The search covers 15 crystals of space group Ama2, with the aim of finding a formation energy of -0.431 eV/atom (tolerance 0.030 eV/atom). Candidates were calculated one after another with r2SCAN in VASP.

The candidates and their mean nearest-neighbour distances, as obtained in earlier calculations, are as follows.

```
candidate	mean nearest-neighbour distance (Å)
GaCd2AgO4	1.99
Cu2HgGeTe4	2.59
Ta2PtW	2.62
Cu2HgSiTe4	2.60
AlCuTe2	2.57
SiGe	2.38
Cu2HgSnTe4	2.64
MgGa2SiAs4	2.40
MgAg2GeSe4	2.48
Zn2SnPbAs4	2.51
Ga4TeSeS2	2.56
Cu2ZnSnS4	2.30
YAlIn2N4	2.01
NbW3	2.62
Ag2HgSnS4	2.46
```

Among crystals of space group Ama2, a larger mean nearest-neighbour distance has mostly gone with a higher formation energy in earlier results, and the selection was made accordingly.

The calculation for AlCuTe2, taken first, yields -0.390 eV/atom. To lower the result, a candidate with a smaller mean nearest-neighbour distance was selected: Ga4TeSeS2, with 2.56 Å. It gives -0.428 eV/atom. The result matches the target of -0.431 eV/atom within the tolerance, so this is the crystal sought.